Among 8 films that contain silicon, we look for one whose work function comes to 4.184 eV, with a tolerance of 0.040 eV. We compute the work function candidate by candidate, using PBEsol in GPAW 26.7.0. Each candidate's mean nearest-neighbour distance is known from earlier calculations. The values are as follows.

| candidate | crystal structure | film | mean nearest-neighbour distance (Å) |
|---|---|---|---|
| Si2Ge2SnC(010) | Imm2 | 5.8 Å | 2.23 |
| NiSi2(111) | fluorite | 18.7 Å | 2.32 |
| TiMoSi2(010) | P-6m2 | 5.8 Å | 2.48 |
| PtSi(100) | Pnma | 8.4 Å | 2.39 |
| CoAuSiGe(100) | Pmn2_1 | 5.4 Å | 2.33 |
| BaPtSi3(100) | I4mm | 6.6 Å | 2.61 |
| W2MoSi6(100) | C2/m | 3.9 Å | 2.50 |
| RuSi(001) | P2_13 | 9.4 Å | 2.41 |

The choice follows a trend from earlier results. In films that contain silicon, the work function is mostly smaller when the mean nearest-neighbour distance is larger.

We start with PtSi(100), whose work function comes out at 4.973 eV. Because the result is too high, we move to a larger mean nearest-neighbour distance and choose BaPtSi3(100) (2.61 Å). Its result is 3.708 eV. Drawing a straight line through the last two points, we find the target at a mean nearest-neighbour distance of roughly 2.53 Å. We choose W2MoSi6(100), whose mean nearest-neighbour distance of 2.50 Å lies closest, and obtain 4.497 eV. For the target of 4.184 eV, the rule and the results so far narrow the mean nearest-neighbour distance to the range between 2.50 Å and 2.61 Å. None of the remaining candidates lies in that range, so the search finds no crystal. W2MoSi6(100)'s value of 4.497 eV is the closest I obtain.